## Selecting among crystals that contain lanthanum by their bulk modulus

The question addressed here is which of 12 crystals that contain lanthanum reaches a bulk modulus of 168.41 GPa, allowing a deviation of 5.00 GPa. Candidates were calculated singly with r2SCAN in VASP. The formation energy of each candidate is known from earlier calculations and is listed in the table below.

| candidate | structure | formation energy (eV/atom) |
|---|---|---|
| LaAs | rock salt | -1.86 |
| LaSnPb2 | P4/mmm | -0.56 |
| LaAlO3 | R-3c | -3.69 |
| LaTe | CsCl type | -1.68 |
| KLaHf2O6 | P4/mmm | -3.65 |
| LaSbO3 | R3m | -2.60 |
| LaMg | CsCl type | -0.13 |
| LaScAl4 | Pmma | -0.50 |
| LaCN2F | Cmcm | -1.96 |
| LaAgO2 | R-3m | -2.43 |
| LaGa3 | Cu3Au type | -0.48 |
| LaBi3 | Cu3Au type | -0.61 |

Within crystals that contain lanthanum, the formation energy and the bulk modulus have mostly moved in opposite directions in earlier results, those with a higher formation energy having a lower bulk modulus. The next candidate is chosen accordingly.

A first calculation on LaMg yields 34.75 GPa. To raise the result, a candidate with a lower formation energy is needed. LaSbO3, at -2.60 eV/atom, gives 51.77 GPa. The next candidate is LaAlO3, selected for its lower formation energy of -3.69 eV/atom, since the previous value was too low. Its result is 202.22 GPa. The last two results define a straight line. It reaches the target at a formation energy of about -3.45 eV/atom. Among those left, KLaHf2O6 is closest, at -3.65 eV/atom, and gives 183.36 GPa. No untried candidate has a formation energy in the range from -3.65 eV/atom to -2.60 eV/atom, which is where the results so far and the guiding rule place the wanted crystal. The search therefore stops here. The nearest value obtained was 183.36 GPa, for KLaHf2O6.